The question was which of these 12 crystals that contain caesium reaches a band gap of 0.89 eV, give or take 0.20 eV. I worked through them one by one with RPBE in SIESTA.

From earlier calculations, the formation energy of each candidate is already known:

```
candidate   structure  formation energy (eV/atom)
Cs2LiLaCl6      Fm-3m                     -2.3936
Cs2LaAgCl6      Fm-3m                     -2.1126
CsScWMoO8        P3m1                     -2.4758
CsRbPtCl6       F-43m                     -1.4803
Cs2BaHfS4       P-3m1                     -1.4484
CsLaNF            R3m                     -1.9263
Cs2TaNbO6      P4/mmm                     -2.3257
Cs2CdHgCl6      Fm-3m                     -1.6299
Cs2NaLaCl6      Fm-3m                     -2.4119
Cs6TeSF2        Fm-3m                     -1.8337
Cs2BaTiS4       P-3m1                     -1.3439
Cs2BaZrS4       P-3m1                     -1.4829
```

For crystals that contain caesium, previous results suggest that a higher formation energy tends to mean a smaller band gap, and I picked candidates accordingly.

I started with CsScWMoO8, whose band gap came out at 3.62 eV. The result exceeded the target, and a candidate with a higher formation energy was chosen, Cs6TeSF2 at -1.8337 eV/atom. This gave 1.78 eV. Following a straight line through the last two results, the target lies at a formation energy of about -1.5231 eV/atom. The nearest crystal left is Cs2BaZrS4 (-1.4829 eV/atom), and its result was 0.00 eV. The last two points, on a straight line, suggest a formation energy of about -1.6583 eV/atom. Among those left, Cs2CdHgCl6 is nearest with -1.6299 eV/atom. It came out at 0.85 eV. So this one fits, and I did not need to look further.